Among 12 crystals that contain nitrogen, one with an elastic constant C11 within 10.0 GPa of 366.8 GPa is sought. Calculations with SevenNet-0 in SevenNet 0.13.0 are run for one candidate at a time.

For each candidate, the formation energy is already known from earlier calculations:

```
candidate,formation energy (eV/atom)
TaWCN (R3m),-0.364
Ta2VN3 (P-6m2),-0.937
GaIn5As2N4 (P31m),0.122
HfTi2MoN4 (P4mm),-1.367
Nb2WCN2 (P3m1),-0.451
TaNbN (P3m1),-0.825
YScAlN3 (P3m1),-1.501
Zr2TeN (P4/mmm),-0.335
TiTaVN3 (P-6),-1.056
Zr3Ge3N8 (R-3m),-0.640
Ga5SbP2N2 (R3m),-0.093
AlBPN (P3m1),-0.677
```

The choice of candidates follows a pattern seen in earlier results for crystals that contain nitrogen: a higher formation energy mostly comes with a lower elastic constant C11.

A first calculation for Zr3Ge3N8 yields an elastic constant C11 of 323.8 GPa. Too low. The search turns to TaNbN, whose formation energy of −0.825 eV/atom is lower, and finds 360.0 GPa. The search ends here, since this crystal meets the target of 366.8 GPa.